Search for the biaxial strain in the (001) plane at which AlGaO3 (Cm) reaches a target mean nearest-neighbour distance

This section describes a search for the biaxial strain in the (001) plane that brings the mean nearest-neighbour distance of AlGaO3 (Cm) to 1.8364 Å, with a tolerance of 0.0008 Å. All runs use PBEsol in VASP 6.6.1. Calculations can be performed only at 0, +0.75, +1.5 and +2.25 %.

At 0 %, a value of 1.8273 Å is obtained in the first run. The value obtained so far is too low. Since stretching a crystal usually moves its atoms apart, the next run is made with +0.75 %, which gives 1.8308 Å. The last two runs are joined by a straight line, which meets the target at roughly +1.95 %. A run at +2.25 %, the nearest available setting, yields 1.8388 Å. A straight line through the last two runs reaches the target at about +1.80 %. The nearest available setting, +1.5 %, is used next and gives 1.8347 Å. The target of 1.8364 Å is bracketed by the results for +1.5 % and +2.25 %, two adjacent settings, and no further setting can be tried. Since neither result is within the tolerance, the search is ended without a match. The closest result, 1.8347 Å, belongs to +1.5 %. Interpolating linearly gives about +1.81 % for the target.

All runs described above are listed in the table below in the order in which they were carried out.

```
strain (%),mean nearest-neighbour distance (Å)
0,1.8273
0.75,1.8308
2.25,1.8388
1.5,1.8347
```